## Selecting from crystals that contain platinum by maximum lasting d-shell moment

Here the question is which of 12 crystals that contain platinum reaches a maximum lasting d-shell moment of 1.300 μB, within 0.100 μB. The candidates are calculated with PBEsol+DMFT in w2dynamics 1.1.5 on the bands of Quantum ESPRESSO 7.5, one at a time. These calculations start from structures that had been relaxed with PBEsol, not with the method used for the values themselves. The DMFT results are for the paramagnetic state at 600 K.

We begin with what is already known. Earlier calculations provide the maximum instantaneous d-shell moment for every candidate, and these values are collected here.

```
candidate	structure	max. instantaneous moment of a d shell (μB)
Ni3Pt	Cu3Au type	1.053
Al5Co4Pt	P4/mmm	1.318
FeNiPt2	P2/m	2.903
Ca2NiPtO6	P-3m1	1.176
TaAlCoPt	P4mm	1.401
Al2PtRu	P4/mmm	1.360
CoNiPt4	P4/nmm	1.799
MnPt7	Cmmm	4.027
VPt2	Immm	1.903
CrPdPt2	P4/mmm	3.764
Fe6PtGe	P4/mmm	2.424
Mn3Pt	Cu3Au type	2.472
```

Earlier results for crystals that contain platinum show that those with a larger maximum instantaneous d-shell moment mostly have a larger maximum lasting d-shell moment, and this guides the choice of candidates.

The search starts with Ni3Pt, which gives 0.308 μB. As the value falls short of the target, a crystal with a larger maximum instantaneous d-shell moment is chosen next. This is CoNiPt4, at 1.799 μB, and the result is 1.326 μB. This matches the target within the tolerance, so this crystal is the one we were looking for.